We search 14 crystals that contain gallium for a volume per atom of 23.37 Å³, within 0.60 Å³, running PBEsol in VASP on a single candidate at each step. The mean atomic mass of each candidate is already known and appears in the table below.

```
candidate           mean atomic mass (u)
ZnGa3 (Cu3Au type)                    69
Ga3InN (Pm-3m)                        68
Ga15InAs16 (I-43m)                    74
GaSb3 (I4/mmm)                       109
GaPtBi (Pnma)                        158
Ga3InP4 (P-43m)                       56
Ga3AlN4 (Cmc2_1)                      37
Ga2SbP3 (P1)                          59
Ga3AlN4 (P-43m)                       37
AlGa3O6 (R3)                          33
Al5Ga3N8 (Cm)                         29
GaInTlAs3 (C222_1)                   102
GaAs (Cmcm)                           72
GaBi (zinc blende)                   139
```

For crystals that contain gallium, earlier results indicate that the mean atomic mass and the volume per atom mostly rise together. The search therefore picks candidates by their mean atomic mass.

1. A calculation on Ga3AlN4 (P-43m) opens the search and returns 11.13 Å³.
2. This is too low, so the next candidate has a higher mean atomic mass: GaSb3, at 109 u. It gives 24.25 Å³.
3. A linear estimate from the last two results points to a mean atomic mass near 104 u. The closest remaining candidate is GaInTlAs3, at 102 u, and it yields 26.93 Å³.
4. The value for GaInTlAs3 departs from the target instead of approaching it, so the mean atomic mass alone does not guide the search reliably. Further candidates follow. Since the value is too high, the next choice is Ga15InAs16, with a lower mean atomic mass of 74 u. The calculation returns 22.99 Å³.

The search therefore ends with this crystal as the one sought.